# How the share of N replaced by C controls the lattice parameter a of NbMoN2 (Pmm2)

Here the task is to find which share of N replaced by C gives NbMoN2 (Pmm2) a lattice parameter a of 2.857 Å, within 0.001 Å, and PBE calculations in the unnamed plane-wave code do the work. We're limited here, because the only settings available for a run are 0, 6.25, 12.5 and 25 %.

We start at 0 %, which gives 2.862 Å. The first run lay at the limit of the available settings, and its value is too high. Of the settings left, 6.25 % is taken next. The result is 2.857 Å. That is within the tolerance of the target, so the search stops here.